Finding the share of S replaced by P that gives CdPb4SeS4 (Cm) its wanted lattice parameter b

Which share of S replaced by P gives CdPb4SeS4 (Cm) a lattice parameter b of 4.1710 Å, within 0.0010 Å, is the question here, and calculations with PET-MAD-S 1.6 in UPET settle it. Only the settings 0, 8.33, 12.5 and 25 % enter the calculations, so the answer must come from among them.

We begin at 8.33 % and obtain 4.1736 Å.

This is too high, and a single run does not show which way to go, so a second run follows at 0 %. It gives 4.1867 Å.

The result moves away from the target. We turn to the other side, at 25 %, and obtain 4.1426 Å.

The results at 8.33 % and 25 % fall on either side of the target. A run at 12.5 %, in between, gives 4.1672 Å.

Between the adjacent settings 8.33 % and 12.5 %, the result passes through 4.1710 Å, but neither setting comes within the tolerance. Of the two, 8.33 % lies closer, giving 4.1736 Å. Interpolating linearly, the target corresponds to roughly 10.0 %.